**Searching among crystals of four elements for a chosen Young's modulus**

The aim is to find which of 12 crystals of four elements has a Young's modulus of 289.81 GPa, within 6.00 GPa. The Young's modulus is calculated for one candidate at a time, with SevenNet-0 in SevenNet 0.13.0.

Earlier calculations provide the volume per atom of the candidates. The following table summarises them.

```
candidate	volume per atom (Å³)
YSc2InN4 (C2/m)	12.68
CaGaAsO (P6_3mc)	19.72
Al4CoNiPt2 (Pm)	13.96
LaYSc2O6 (R3)	14.87
SrNb2PbO6 (P4/mmm)	13.72
Sc3Zn2AlO8 (R-3m)	11.62
ZrHfTiN3 (I4mm)	11.30
CaSnSO2 (P4/mmm)	16.68
PtSnSeS3 (Ima2)	23.97
Sr2HfRuO6 (P4/mmm)	13.45
BaRu2PbO6 (P4/mmm)	13.12
EuFe2AsP (I4mm)	16.22
```

Earlier results for crystals of four elements show that those with a larger volume per atom mostly have a lower Young's modulus. This guides the choice of candidates.

The first calculation is for BaRu2PbO6. It yields a Young's modulus of 106.81 GPa. A result that is too low calls for a smaller volume per atom. The candidate ZrHfTiN3 has 11.30 Å³. It yields 292.35 GPa. This crystal is therefore the one that was sought.